## Which crystal to pick among crystals of four elements for a target volume per atom

Among 10 crystals of four elements, the task is to find one with a volume per atom of 11.277 Å³, within 0.500 Å³. Candidates were run with PBE in VASP, one by one. The mean atomic mass of every candidate is already known and is listed below.

| candidate | mean atomic mass (u) |
|---|---|
| Mg2ZnHgO4 (P4mm) | 47.32 |
| Al2GaAs2P (P3m1) | 50.75 |
| Y2Ga3Fe14C2 (C2/m) | 56.80 |
| W2SiGeTe8 (Pmmm) | 124.10 |
| Zn3HgSe2S2 (Cm) | 77.35 |
| Ga5AsP2N2 (R3m) | 51.35 |
| Tm2Hf2Mn4Si7 (I4/mmm) | 74.08 |
| Sc2AlGaO6 (Cm) | 28.26 |
| Al2NiIrRu (I4mm) | 81.19 |
| CsTi2BiO6 (P4/mmm) | 53.36 |

Among crystals of four elements, a higher mean atomic mass has mostly gone with a larger volume per atom in earlier results, and the search uses this. A first calculation for W2SiGeTe8 yields a volume per atom of 29.181 Å³. Since the value is too high, the next candidate should have a lower mean atomic mass. That is Al2GaAs2P, at 50.75 u, and it yields 22.660 Å³. Above the target, so the search turns to a lower mean atomic mass. For Sc2AlGaO6, with a mean atomic mass of 28.26 u, the result is 11.410 Å³. So this is the crystal we were after, and no further candidates need checking.